Here the question is at which biaxial strain in the (001) plane the in-plane stress of CoNi4Si10 (I4/mmm) comes to 1.518 GPa (within 0.300 GPa). Calculations with PBE in VASP 6.6.1 provide the answer. Runs are available at -2, -1, +1 and +2 % and at no other settings.

Beginning at -2 %, we find -2.761 GPa. The value so far is too low. Since more stretching needs more tensile stress, the next run moved to +1 %, which gave 1.463 GPa. This is within the tolerance of the target value, so the search ends here after two runs.